Which of 9 crystals that contain iodine has a minimum direct gap of 1.543 eV, within 0.100 eV? Candidates are calculated one at a time, using r2SCAN in GPAW. Earlier calculations give the mean nearest-neighbour distance of each candidate:

| candidate | structure | mean nearest-neighbour distance (Å) |
|---|---|---|
| Ag2HgI4 | P-42m | 2.854 |
| CaI2 | Pnnm | 3.134 |
| CsGeIBr2 | Amm2 | 2.907 |
| SrI2 | fluorite | 3.482 |
| Cu3AgI4 | P-43m | 2.660 |
| CsCaIBr2 | P4/mmm | 3.145 |
| AgI | zinc blende | 2.858 |
| Na2AgI3 | P-3m1 | 3.156 |
| Li2HgI4 | I-4 | 2.791 |

The choice is guided by earlier results for crystals that contain iodine. There, a larger mean nearest-neighbour distance usually means a larger minimum direct gap. The opening candidate, CsCaIBr2, yields 5.016 eV. The result exceeds the target. So the search moves to a smaller mean nearest-neighbour distance, picking Cu3AgI4 (2.660 Å). The result is 1.511 eV. The result matches 1.543 eV. This crystal is the answer.